The biaxial strain in the (100) plane at which the density of TiMoN2 (Pmm2) comes to 7.11 g/cm³, within 0.02 g/cm³, is sought. Calculations were performed with PET-OMat-S in UPET 0.3.1. No settings other than -1, 0, +1 and +2 % were considered in the calculations.

The search is started at 0 %, where 7.23 g/cm³ is obtained.
The next run used +1 %, which gave 7.11 g/cm³. This setting was chosen on the side indicated by physics, since stretching a crystal usually lowers its density and the preceding value was too high.
This value lies within the tolerance, so the search was concluded after two runs.